## Searching among films that contain tellurium for a wanted ionisation energy

The task is to find, among 11 films that contain tellurium, a crystal with an ionisation energy of 4.78 eV, give or take 0.03 eV. Calculations with PBEsol, carried out in GPAW with local orbitals, are made for one candidate after another. The structures used here were not relaxed with the same method but had been relaxed beforehand with r2SCAN.

The table below lists, for each candidate, the band gap obtained in earlier calculations.

\begin{tabular}{lrrr}
\hline
candidate & crystal structure & film & band gap (eV) \\
\hline
Sc2GeTe4(100) & I-4m2 & 5.8 Å & 0.835 \\
Ge6TeSe5(010) & Cm & 17.8 Å & 0.635 \\
Zn5Te4Se(010) & Cm & 6.4 Å & 1.712 \\
Ge2BiSbTe5(010) & Cm & 12.1 Å & 0.653 \\
GeSn2Te2Se(11-20) & P3m1 & 4.3 Å & 0.934 \\
RbInTe2(101) & I4/mcm & 8.5 Å & 1.421 \\
ZnCd2Te2Se(010) & Imm2 & 6.6 Å & 1.167 \\
PbTe(010) & NiAs type & 15.5 Å & 0.396 \\
SnPbTe2(110) & P4/mmm & 12.7 Å & 0.751 \\
YTeCl(11-20) & P6\_3mc & 8.5 Å & 1.758 \\
ZnHgTeSe(11-20) & P3m1 & 8.6 Å & 1.137 \\
\hline
\end{tabular}

Since earlier results for films that contain tellurium show that a larger band gap mostly goes with a higher ionisation energy, the band gap of each candidate serves as a guide in choosing which one to try. For the first candidate, Sc2GeTe4(100), the ionisation energy is found to be 5.05 eV. That result is too high, so a crystal with a smaller band gap comes next: Ge6TeSe5(010), whose band gap is 0.635 eV. It gives 4.78 eV. Because this result meets the target of 4.78 eV within the tolerance, this crystal is the one the search was after.